The target is a minimum direct gap of 3.449 eV for ScGa2InO6 (P3m1), with a tolerance of 0.020 eV. Runs with G0W0@PBE in VASP 6.6.1 are made at different values of the pressure until it is met. All calculations start from structures that had been relaxed with PBEsol. The accessible settings are limited to 0, 2, 4 and 6 GPa.

Starting at 0 GPa, the calculation returns 3.353 eV. The first run used an extreme setting, and its value was too low. Only settings on one side therefore remain. The next run uses 4 GPa. It gives 3.559 eV. Drawing a straight line through the two latest points places the target near 1.9 GPa. The run is made at 2 GPa, the nearest available setting, and gives 3.457 eV. With this value the target is reached within the tolerance. The search is complete.